The target is a density of 10.115 g/cm³ for TiTaNbN3 (P3m1), with a tolerance of 0.030 g/cm³. The pressure is varied, and each setting is calculated with PBEsol in Quantum ESPRESSO 7.5. Only the values 0, 5, 10 and 20 GPa can be sampled in the calculations.

The first run, at 0 GPa, gives 9.970 g/cm³. The value so far is too low. We know that pressure raises the density. The next run therefore used 10 GPa. It gave 10.261 g/cm³. A linear estimate from the last two runs puts the target near 5.0 GPa. The closest setting is 5 GPa. It gives 10.120 g/cm³. This meets the target of 10.115 g/cm³ within the tolerance. The search ends.